Films with (010) faces that contain germanium screened for a target density of states near the Fermi level

One candidate at a time, PBE calculations in VASP are used to find which of 12 films with (010) faces that contain germanium reaches a density of states near the Fermi level of 0.46 states/eV per atom, to within 0.02 states/eV per atom. Values of mean nearest-neighbour distance for the candidates are known from earlier calculations and are given in the following table.

| candidate | crystal structure | film | mean nearest-neighbour distance (Å) |
|---|---|---|---|
| WSiGe(010) | Cmcm | 12.1 Å | 2.606 |
| CoNiSiGe(010) | Pmc2_1 | 11.8 Å | 2.288 |
| Ce2Al2SiGe(010) | Imm2 | 4.2 Å | 2.651 |
| NiPdSiGe(010) | Pmn2_1 | 5.7 Å | 2.378 |
| Si2GeSnC2(010) | Cm | 5.2 Å | 1.994 |
| Pd2SiGe(010) | Pmc2_1 | 18.8 Å | 2.471 |
| PdPtGe2(010) | Pmc2_1 | 12.5 Å | 2.494 |
| Ni3PdSiGe(010) | P2_1/m | 3.8 Å | 2.326 |
| Ni2SiGe(010) | Pmn2_1 | 16.0 Å | 2.327 |
| HfTiGe2(010) | Amm2 | 7.6 Å | 2.687 |
| Cu2GeSe3(010) | Imm2 | 5.9 Å | 2.367 |
| TiPtGe2(010) | Pmc2_1 | 12.9 Å | 2.553 |

Among films with (010) faces that contain germanium, earlier results indicate that a larger mean nearest-neighbour distance mostly goes with a higher density of states near the Fermi level. The choice of candidates was guided by this. NiPdSiGe(010) is calculated first: 0.57 states/eV per atom. Above target, hence a candidate with a smaller mean nearest-neighbour distance: Ni2SiGe(010) (mean nearest-neighbour distance 2.327 Å) gives 0.45 states/eV per atom. This result meets the target of 0.46 states/eV per atom, so the crystal sought has been found, after two runs.